**The mean nearest-neighbour distance of crystals that contain nitrogen: locating a crystal with a wanted value**

The question is which of 11 crystals that contain nitrogen has a mean nearest-neighbour distance of 2.152 Å, within 0.006 Å. It is answered by calculating the mean nearest-neighbour distance of the candidates one by one, with r2SCAN in VASP.

Each candidate has a known mean atomic mass, and these values are listed in the following table.

| candidate | structure | mean atomic mass (u) |
|---|---|---|
| Ti4CN3 | C2/m | 30.69 |
| Hf4CN3 | R-3m | 96.00 |
| Sc5AlN6 | P4/mmm | 27.98 |
| Ta3NbN4 | Pmm2 | 86.47 |
| Hf2CN | C2/m | 95.75 |
| W6P5N | P-62m | 105.99 |
| MoN | NiAs type | 54.98 |
| GaSb5As2N4 | P31m | 73.70 |
| ScIn3N4 | Pm | 55.68 |
| HfGeN2O | Cc | 59.03 |
| LaTaN2O | Fmmm | 72.77 |

For crystals that contain nitrogen, the mean atomic mass and the mean nearest-neighbour distance have mostly risen together in earlier results: a higher mean atomic mass went with a larger mean nearest-neighbour distance. The next candidate is chosen on this basis.

First, W6P5N is calculated, and a value of 2.379 Å is found.

The value is too high. The next candidate is therefore HfGeN2O, whose mean atomic mass of 59.03 u is lower, and 1.824 Å is found for it.

If a straight line is drawn through the last two results, the target is expected at a mean atomic mass of about 86.78 u. The closest candidate left is Ta3NbN4 (86.47 u), for which 2.207 Å is obtained.

By a linear estimate through the last two points, a mean atomic mass of about 82.53 u would be needed. Of the candidates not yet calculated, GaSb5As2N4 comes nearest, at 73.70 u, and its result is 2.181 Å.

A lower mean atomic mass should bring the value down, so LaTaN2O is chosen, with 72.77 u. Its result is 2.148 Å.

The crystal that was sought has thus been found.